# Finding the strain along [111] under uniaxial stress at which Hg4Te3Se (P-43m) reaches a target volume per atom

Problem: for Hg4Te3Se (P-43m), which strain along [111] under uniaxial stress brings the volume per atom to 34.80 Å³ within 0.03 Å³? Each trial is a PBE calculation in GPAW. The available settings are limited to -3.6, -2.4, -1.2 and 0 %.

At 0 %, the first run gives 35.16 Å³.

So far the result is too high, and stretching a crystal usually gives it more volume. This points to -1.2 %, which gives 34.99 Å³.

A linear estimate gives about -2.5 %. The nearest setting that can be run is -2.4 %. It gives 34.79 Å³.

Close enough to 34.80 Å³, within the tolerance. Done.